The mean nearest-neighbour distance of Li3AgH8N4 (I-4) is to be brought to 1.331 Å, within 0.001 Å. The required biaxial strain in the (001) plane is found by runs with AM05, done in SIESTA 5.4.2. Available settings: -3, -1.5, 0, +1.5 and +3 %. No other settings can be run.

The starting point is 0 %. There, 1.328 Å is found. The present value is too low. The side to search is set by a known relation: stretching a crystal usually moves its atoms apart. Accordingly +3 % is used. It yields 1.334 Å.

A straight line through the last two results points to about +1.5 %. The closest available setting, +1.5 %, gives 1.331 Å. The tolerance is met, so no further runs are needed.